Identification of a crystal with a prescribed estimated Vickers hardness among crystals that contain gallium

Which of 13 crystals that contain gallium has an estimated Vickers hardness of 5.72 GPa, to within 0.10 GPa, is determined by calculating one candidate after another with PBEsol in GPAW 26.7.0.

Values of mean nearest-neighbour distance from earlier calculations are given below for all candidates.

| candidate | structure | mean nearest-neighbour distance (Å) |
|---|---|---|
| GaIn2Sb3 | Imm2 | 2.70 |
| GaAlSb2 | P3m1 | 2.65 |
| GaB3As4 | Pmm2 | 2.13 |
| AlGa2Sb3 | P3m1 | 2.65 |
| GaIn4Sb5 | Imm2 | 2.75 |
| GaAs | wurtzite | 2.46 |
| Ga2AsP | P-4m2 | 2.41 |
| Al2GaSb3 | I-4m2 | 2.66 |
| AlGa3In2As6 | C222 | 2.49 |
| AlGa3Sb4 | P-43m | 2.65 |
| Ga4InAs5 | I-4 | 2.48 |
| GaAs | Pa-3 | 2.44 |
| AlGa2As3 | Cmc2_1 | 2.46 |

The choice of the next candidate was guided by earlier results for crystals that contain gallium, according to which the estimated Vickers hardness mostly falls as the mean nearest-neighbour distance rises.

Starting with GaAlSb2, a value of 4.44 GPa is obtained.

A crystal with a smaller mean nearest-neighbour distance is required because the result lies below the target. AlGa3In2As6, with a mean nearest-neighbour distance of 2.49 Å, is calculated next and gives 5.33 GPa.

Assuming a linear relation between the last two points, the target corresponds to a mean nearest-neighbour distance of roughly 2.42 Å. Among the candidates left, Ga2AsP is closest at 2.41 Å, and it yields 6.93 GPa.

The straight line through the latest two results reaches the target near a mean nearest-neighbour distance of 2.47 Å. Ga4InAs5, whose mean nearest-neighbour distance of 2.48 Å is the closest of the remaining candidates, is calculated next and gives 5.75 GPa.

This is within the tolerance of the target, 5.72 GPa, and this crystal is therefore identified as the one sought. The search ended after four runs.